Selection of a crystal with a target density from crystals of three elements

To find which of 11 crystals of three elements has a density of 4.864 g/cm³ within 0.200 g/cm³, calculations with MACE-MPA-0 in MACE 0.3.16 were carried out candidate by candidate. Known values of mean atomic mass for the candidates are given in the table.

```
candidate	structure	mean atomic mass (u)
TiVSi2	P2_1/m	38.74
Hf4CoCu	C2/m	139.41
Li6CoCl8	Fm-3m	25.61
LaIn2Sn	P4/mmm	121.81
Y2Al3N5	I4/mmm	32.88
HfTiSi2	Pmmm	70.63
Li2HfN2	P-3m1	44.08
AlB3N4	R3m	14.43
SiPbC2	P3m1	64.83
CdHg2Se3	P3m1	125.08
SiGe2Sn	C2/m	73.01
```

Earlier results for crystals of three elements show that those with a higher mean atomic mass mostly have a higher density. This relation was used to guide the choice of candidates.

1. First, Li6CoCl8 was calculated, yielding a density of 2.300 g/cm³.
2. A crystal with a higher mean atomic mass was needed after this low value, and SiPbC2, at 64.83 u, was calculated, giving 7.403 g/cm³.
3. According to a linear estimate, a mean atomic mass of about 45.32 u is required. The nearest candidate left is Li2HfN2, at 44.08 u, which gave 7.324 g/cm³.
4. The target having been exceeded, Y2Al3N5 was chosen for its lower mean atomic mass of 32.88 u. Its calculation gave 4.669 g/cm³.

The search was accordingly concluded, this crystal being the one that was looked for.